Surface energy across films with (11-20) faces that contain selenium: search for a target value

Which of 11 films with (11-20) faces that contain selenium has a surface energy of 0.502 J/m², within 0.010 J/m²? We calculate the surface energy for one candidate at a time with LDA in SIESTA.

The table below collects the mean nearest-neighbour distance of the candidates from earlier calculations.

| candidate | crystal structure | film | mean nearest-neighbour distance (Å) |
|---|---|---|---|
| Zn2TeSe(11-20) | R3m | 6.2 Å | 2.46 |
| ZnHgTeSe(11-20) | P3m1 | 4.3 Å | 2.49 |
| GeSnTeSe(11-20) | R3m | 4.2 Å | 2.68 |
| MgPbTeSe(11-20) | R3m | 4.3 Å | 2.68 |
| Zn2SeS(11-20) | R3m | 7.9 Å | 2.31 |
| Pb2TeSe(11-20) | R-3m | 8.9 Å | 2.91 |
| ZnSe(11-20) | wurtzite | 6.0 Å | 2.40 |
| Sc2SeC(11-20) | R3m | 5.6 Å | 2.18 |
| Cd2TeSe(11-20) | P3m1 | 4.4 Å | 2.61 |
| MgZnSeS(11-20) | P3m1 | 8.1 Å | 2.36 |
| CdHgSeS(11-20) | P3m1 | 4.2 Å | 2.48 |

The search draws on earlier results for films with (11-20) faces that contain selenium, which show that a larger mean nearest-neighbour distance mostly comes with a lower surface energy.

The search begins with GeSnTeSe(11-20). Its surface energy comes out at 0.397 J/m². Too low, so we turn to Cd2TeSe(11-20), whose mean nearest-neighbour distance of 2.61 Å is smaller. It gives 0.341 J/m². The value for Cd2TeSe(11-20) departs from the target instead of approaching it, so the mean nearest-neighbour distance alone does not guide the search reliably. Further candidates follow. To bring the result up toward the target, we choose a smaller mean nearest-neighbour distance: ZnSe(11-20) with 2.40 Å, giving 0.575 J/m². We next calculate CdHgSeS(11-20), whose mean nearest-neighbour distance of 2.48 Å lies nearest to the estimate of about 2.47 Å from a straight line through the last two results. It gives 0.402 J/m². A straight line through the last two results puts the target at a mean nearest-neighbour distance of about 2.43 Å. Of the remaining candidates, Zn2TeSe(11-20) comes nearest (2.46 Å) and gives 0.505 J/m². This meets the target of 0.502 J/m², and the search stops after five runs.